The question was which of 8 crystals of space group I4/mmm that contain germanium would reach a c-axis Drude plasma energy of 5.15 eV, to within 0.06 eV. To answer it, the c-axis Drude plasma energy was calculated for one candidate after another with PBE, using VASP. The table below lists the volume per atom of each candidate, taken from earlier calculations.

| candidate | volume per atom (Å³) |
|---|---|
| CaPd2Ge2 | 19.312 |
| MoGe2 | 15.399 |
| Sc2Ge2B | 19.085 |
| LaFe2Ge2 | 17.392 |
| Ru2Ge3 | 14.905 |
| LaNi2Ge2 | 17.638 |
| LaCo2Ge2 | 17.266 |
| LaRu2Ge2 | 19.063 |

Since earlier results for crystals of space group I4/mmm that contain germanium mostly paired a larger volume per atom with a higher c-axis Drude plasma energy, this was used to decide which candidate to try.

The first candidate was Ru2Ge3, with a calculated c-axis Drude plasma energy of 3.61 eV. This was too low, so a crystal with a larger volume per atom was chosen next: LaNi2Ge2, whose volume per atom was 17.638 Å³. It gave 5.15 eV. Since this was close enough to 5.15 eV, this crystal was the one looked for and the search ended after two runs.